# Searching crystals that contain sulfur for a target band gap

Which of 10 crystals that contain sulfur has a band gap of 1.6 eV, within 0.1 eV? We answer this one candidate at a time. Each calculation uses HSE06 in VASP 6.6.1. The structures used here come from a relaxation with PBE+D3(BJ).

The mean atomic mass is known for all candidates. The table gives it.

\begin{tabular}{lr}
\hline
candidate & mean atomic mass (u) \\
\hline
Al4Te2SeS (P3m1) & 59.3 \\
SiSnSe2S2 (Pm) & 61.5 \\
ZrHf3Se3S5 (Pm) & 85.3 \\
CrWSe2S2 (P3m1) & 76.3 \\
GaIn3Se3S (P3m1) & 85.4 \\
SiSnSe2S2 (P2/m) & 61.5 \\
GeSn2Te3SeS2 (P3m1) & 92.9 \\
Zr2HfTiS8 (Amm2) & 55.4 \\
GeSnSe2S2 (P2/m) & 68.9 \\
Bi2Sb2Te3S3 (R3m) & 114.0 \\
\hline
\end{tabular}

Among crystals that contain sulfur, a higher mean atomic mass mostly goes with a smaller band gap. Earlier results show this. We use it to pick the next candidate.

The first candidate is ZrHf3Se3S5. Its band gap comes out as 1.1 eV.

This is too low. So a crystal with a lower mean atomic mass comes next. That is GeSnSe2S2, with a mean atomic mass of 68.9 u. It gives 0.9 eV.

The value for GeSnSe2S2 moved further from the target. The tendency with mean atomic mass does not hold here. The search proceeds. To bring the value up, Zr2HfTiS8 is chosen for its lower mean atomic mass (55.4 u). Result: 1.7 eV.

The result meets 1.6 eV. So this crystal is the answer.